Shear strain between [100] and [010] needed for the target mean nearest-neighbour distance of In2Ni3Sb2 (C2/m)

The task is to find the shear strain between [100] and [010] giving In2Ni3Sb2 (C2/m) a mean nearest-neighbour distance of 2.640 Å, to within 0.001 Å. Runs are done with PBE in CP2K. Runs are possible only at 0, +1.5, +3 and +4.5 %.

The first run, at 0 %, gives 2.647 Å. Result of the first run: too high, at the end of the range of settings. The search therefore continues on the one remaining side, with +3 %, which gives 2.634 Å. A straight line through the last two runs reaches the target at about +1.6 %. The nearest available setting, +1.5 %, gives 2.640 Å. This is within tolerance of the target, so the search ends.

Summary of all runs so far, in the order they were made:

| strain (%) | mean nearest-neighbour distance (Å) |
|---|---|
| 0 | 2.647 |
| 3 | 2.634 |
| 1.5 | 2.640 |